## A hunt through crystals of space group Imm2 for a given transverse speed of sound

Can one of 12 crystals of space group Imm2 reach a transverse speed of sound of 2.49 km/s? A match within 0.08 km/s counts. We test candidates one after another with MACE-MPA-0, run in MACE 0.3.16.

Here are the candidates with their mean atomic mass, which is already known.

| candidate | mean atomic mass (u) |
|---|---|
| NbNiPt | 115.6 |
| Mg7Se6S | 48.3 |
| Si4Ge3Sn3 | 68.6 |
| Al2In3P5 | 55.3 |
| Co3NiRh | 67.7 |
| TaCrN2 | 65.2 |
| In2BAsP2 | 62.9 |
| ZrHfTiN3 | 59.9 |
| VCrP2 | 41.2 |
| AlCuAg | 66.1 |
| GeSn2Pb3 | 155.3 |
| Ga3As2P | 65.0 |

A rule of thumb guides the next pick. In earlier results for crystals of space group Imm2, those with a higher mean atomic mass mostly have a lower transverse speed of sound.

We start with Al2In3P5. The result is 3.10 km/s. Too high. Co3NiRh has a higher mean atomic mass, namely 67.7 u, so it comes next. It gives 3.32 km/s. The result for Co3NiRh moved away from the target, against the rule of thumb. So the mean atomic mass is not all that counts. The search goes on. To bring the value down, we need a higher mean atomic mass. NbNiPt has 115.6 u and gives 2.50 km/s. This is the crystal the search was looking for.